Which pressure gives Al4SbAs3 (R3m) a minimum direct gap of 1.959 eV, to within 0.020 eV? This is determined by calculations with r2SCANh in VASP. Before these calculations, all structures were relaxed with PBE. The choice of setting is restricted to 0, 2, 4 and 8 GPa.

Starting at 0 GPa gives 1.546 eV. The value from the first run, taken at a range limit, is under the target. The search continues on the one open side with 2 GPa, which gives 1.689 eV. A linear estimate from the last two runs puts the target near 5.8 GPa. The next run is at 4 GPa, the closest setting available, and gives 1.801 eV. The last two results, joined by a straight line, reach the target at about 6.8 GPa. At 8 GPa, the nearest available setting, the result is 1.949 eV. This matches the target within tolerance. Four runs in total.